Among 13 crystals that contain lead, a crystal with a formation energy of -2.61 eV/atom (tolerance 0.09 eV/atom) was sought. Each candidate was calculated in turn with r2SCAN in GPAW.

The table below gives the known mean atomic mass for every candidate.

```
candidate             mean atomic mass (u)
ScTaPb2O6 (P4/mmm)                   73.63
Ti2SnPb3O9 (Cm)                      65.34
LaTiFePbO6 (F-43m)                   54.58
ZnPb2TeSe2 (I4/mmm)                 127.55
CdCu2PbTe4 (I-42m)                  119.64
HfSnPb2O6 (Pmm2)                     80.76
Zr2HfPb3Se9 (P3m1)                  112.89
PbSO3 (P2_1/m)                       57.45
Pb4TeSe2S (I4/mmm)                  143.30
BaGe2Pb (C2/m)                      122.45
CaHfPb2O6 (P4mm)                     72.90
Cd2PbTe2Se (Imm2)                   127.70
Ag2Pb (antifluorite)                140.98
```

Earlier results for crystals that contain lead showed that those with a higher mean atomic mass mostly had a higher formation energy. This trend was used to choose the next candidate. Zr2HfPb3Se9 was calculated first. Its formation energy came out at -1.03 eV/atom. To bring the value down, a lower mean atomic mass was needed. Ti2SnPb3O9, at 65.34 u, was calculated and returned -2.20 eV/atom. With the result too high, the search moved to a lower mean atomic mass: LaTiFePbO6 (54.58 u), which gave -2.59 eV/atom. This crystal satisfied the criterion, and the search was closed.